The pressure at which Sb2O5 (P2_1/c) reaches a target lattice parameter a

We look for the pressure at which the lattice parameter a of Sb2O5 (P2_1/c) reaches 9.515 Å within 0.010 Å, and answer this with r2SCAN calculations in the unnamed plane-wave code. Only the settings 0, 2.5, 5 and 10 GPa are open to calculation.

The search begins at 0 GPa, where the result is 9.794 Å.

The current result is too high. It is known that pressure usually shortens the lattice parameters. The search accordingly steps to 2.5 GPa, where the value becomes 9.718 Å.

Drawing a straight line through the last two results, we expect the target at about 9.2 GPa. The nearest setting, 10 GPa, yields 9.514 Å.

This lies within the tolerance of the target, so the search ends.